Using GPAW 26.7.0 with revPBE, we look for the strain along [0001] under uniaxial stress at which the band gap of ZnHgSeS (R3m) comes to 0.421 eV, to within 0.004 eV. Prior to these calculations, PBEsol was used to relax the structures. Sampling is restricted to -1, 0, +1 and +2 %, with nothing in between.

The search begins at 0 %, with a result of 0.448 eV.

One point cannot show which way lowers the value, so a second run is made at +2 %: 0.387 eV.

By a linear estimate, the target lies at about +0.9 %. Running at the nearest setting, +1 %, yields 0.420 eV.

This falls within the tolerance, so the search for 0.421 eV ends with three runs.

Each run named in the text is listed here, earliest first.

| strain (%) | band gap (eV) |
|---|---|
| 0 | 0.448 |
| 2 | 0.387 |
| 1 | 0.420 |